12 films with (110) faces that contain platinum. Looking for a surface energy of 1.03 J/m² (within 0.06 J/m²). One calculation per candidate, SevenNet-l3i5 in SevenNet 0.13.0.

Below is the mean nearest-neighbour distance for every candidate, taken from earlier calculations.

```
candidate      crystal structure    film  mean nearest-neighbour distance (Å)
CoCuPt2(110)                Pmmm   6.5 Å                                 2.58
DyPtBi(110)         half-Heusler   4.7 Å                                 2.80
NiPt(110)                 P4/mmm   7.7 Å                                 2.62
YPt2Ge2(110)              P4/nmm   4.2 Å                                 2.59
AlPt(110)                 P4/mmm  13.7 Å                                 2.63
LiMgPtSn(110)              F-43m   4.5 Å                                 2.72
FeNi2Pt(110)                Pmmm   6.3 Å                                 2.48
Fe2NiPt(110)                Pmmm   6.4 Å                                 2.48
NiPtSi2(110)                P4mm   9.2 Å                                 2.34
Pd3Pt2(110)                 Immm   9.1 Å                                 2.73
Cu3Pt(110)                  Pmmm   4.3 Å                                 2.57
PtSn4(110)                  Ccce   5.6 Å                                 2.74
```

For films with (110) faces that contain platinum, a larger mean nearest-neighbour distance mostly goes with a lower surface energy. That is from earlier results. We use it to pick the next candidate.

First calculation, Cu3Pt(110): 1.45 J/m².

Too high. Next comes AlPt(110), whose mean nearest-neighbour distance is larger at 2.63 Å. Its result is 1.02 J/m².

This is the crystal we were looking for. The search ends.